At which pressure does the change in volume per atom of YCd3 (Fm-3m) reach -6.3 %, within 0.2 %? Calculations with PET-OMat-S in UPET 0.3.1 answer this. Values are available at 1, 2, 3 and 4 GPa. Other settings have no entries.

At 2 GPa, the first run gives -3.4 %. This is too high. One run does not show which way to go, so a second run is made at 4 GPa. It gives -6.2 %. The target is met within the tolerance. The search ends after two runs.